Among 11 crystals of four elements, one with an effective hole mass of 1.4 mₑ, within 0.2 mₑ, is sought. The effective hole mass is calculated for one candidate at a time at the r2SCAN level with the unnamed plane-wave code. The band gap of each candidate, as known from earlier calculations, is listed in the following table.

```
candidate,structure,band gap (eV)
Zr2ZnPbS6,Pmm2,1.8
K2NaSbS4,I-42m,2.7
Na4WMoO8,F-43m,5.0
Ti2MnNiO6,R3,1.3
LuScV2O8,I-4m2,3.1
Mg2CdWSe6,Imm2,0.4
ZrTiZn2O6,R3,3.5
YSc4InN6,Pm,0.9
ZnAl4As4Se,R3m,1.8
La4Zr3HfO14,R-3m,4.6
Mg2Zn3Te3Se2,R3m,1.2
```

For crystals of four elements, it is known from earlier results that the effective hole mass is mostly larger where the band gap is larger. This relation is applied when candidates are chosen.

The first candidate, Zr2ZnPbS6, yields an effective hole mass of 0.8 mₑ. Since this result is too low, a crystal with a larger band gap is selected next: K2NaSbS4, with 2.7 eV, which gives 1.4 mₑ. The target of 1.4 mₑ is thus met by this crystal, and no further candidates were examined.